### Pressure as a control on the density of Rb2S (antifluorite)

At which pressure would the density of Rb2S (antifluorite) come to 3.844 g/cm³, within 0.030 g/cm³? We answered this with LDA runs in ABINIT. The search was limited to the settings for which runs were possible, namely 0, 2, 4 and 6 GPa.

We started at 0 GPa, which gave 3.166 g/cm³. 2 GPa came next and gave 3.430 g/cm³. It was chosen because the value had been too low and pressure raises the density.

A linear estimate from the last two runs put the target near 5.1 GPa, so we ran at 6 GPa, the closest setting available. It gave 3.826 g/cm³. This met the target of 3.844 g/cm³ within the tolerance after three runs in total.